Target: a bulk modulus of 77.6 GPa, within 6.0 GPa. Candidates: 10 crystals of space group Cmc2_1. Method: PBEsol in the unnamed code, one calculation at a time. Each candidate has a known volume per atom from earlier work. The values are these:

```
candidate  volume per atom (Å³)
Ga2BP3                    16.75
B3P2N                      9.44
Si2Ge3Sn                  23.31
CdHg2SeS2                 26.24
Al3As2P                   22.00
Hf2N2O                    19.87
In3As2P                   27.22
Al2GaN3                   10.77
B3As2N                    10.52
Ba2SnAs2                  31.79
```

Earlier results for crystals of space group Cmc2_1 show a trend. Those with a larger volume per atom mostly have a lower bulk modulus. This guides the choice.

Start with CdHg2SeS2. Result: 56.9 GPa.

The value falls short. The choice moves to a smaller volume per atom: Al3As2P, at 22.00 Å³. It gives 77.0 GPa.

The result is within the tolerance. The search ends with this crystal.